**Search of crystals of space group P-3m1 for a wanted density**

For 14 crystals of space group P-3m1, the aim was to find one with a density of 8.200 g/cm³, within 0.200 g/cm³. The density was obtained one candidate at a time, with r2SCAN in the unnamed plane-wave code.

The following table lists the mean atomic mass of each candidate, as already known:

```
candidate	mean atomic mass (u)
Sr3SeS2	67.7
Ba2CaHf3O9	66.3
TaMo3N4	65.6
CsScW2O8	56.1
Ba3Nb2ZnO9	53.8
Zn3SeS2	56.5
TiCuS2	43.9
Cu3IBr2	79.6
Ag3Sb	111.3
In2AuSb3	132.0
Al3Ni2	39.7
Li2BrCl	32.3
K3NaSe2O8	30.4
NbAl2Ru3	75.0
```

For crystals of space group P-3m1, a higher mean atomic mass has been found in earlier results to go mostly with a higher density. The choice was guided by this. The first calculation was done for Al3Ni2 and gave a density of 4.874 g/cm³. To bring the result up, Cu3IBr2 was taken next, as its mean atomic mass of 79.6 u is higher. It gave 6.411 g/cm³. A straight line through the last two results puts the target at a mean atomic mass of about 126.0 u. Of the candidates left, In2AuSb3 comes nearest (132.0 u), and it gave 8.222 g/cm³. This crystal is therefore the one that was looked for, and the search was ended there.